### Determination of the pressure at which CsPt2Se3 (R-3m) attains a target lattice parameter a

The aim was to find the pressure for which the lattice parameter a of CsPt2Se3 (R-3m) equals 7.4042 Å to within 0.0100 Å. To this end, PBE calculations were run with VASP 6.6.1. No runs can be carried out except at 0, 2, 4 and 6 GPa.

At 6 GPa, a value of 7.3470 Å was obtained in the first run.

So far the result is too low. It is known that pressure usually shortens the lattice parameters. Accordingly, 2 GPa is chosen as the next setting, and 7.4729 Å is obtained.

Drawing a straight line through the last two points yields about 4.2 GPa for the target. The next run was therefore performed at 4 GPa, giving 7.4050 Å.

The target of 7.4042 Å is thus met within the tolerance, and the search is ended after three runs.